**GaAl3N4 (Pm-3m): solving for the pressure at a wanted band gap**

The aim is the pressure at which GaAl3N4 (Pm-3m) has a band gap of 1.84 eV (tolerance 0.02 eV). Runs were done with LDA (VWN) in FLEUR MaX-R8.1. The input structures are PBEsol-relaxed. Only 0, 3, 6, 9 and 12 GPa can be run, and nothing in between.

First run, at 3 GPa: 1.76 eV.
That is too low, and one run does not show which direction helps, so I ran 0 GPa as well: 1.68 eV.
The last two runs, joined by a straight line, reach the target at roughly 6.0 GPa. At 6 GPa, the nearest possible setting, the result is 1.85 eV.
That is within the tolerance of the target, so the search stops here after three runs.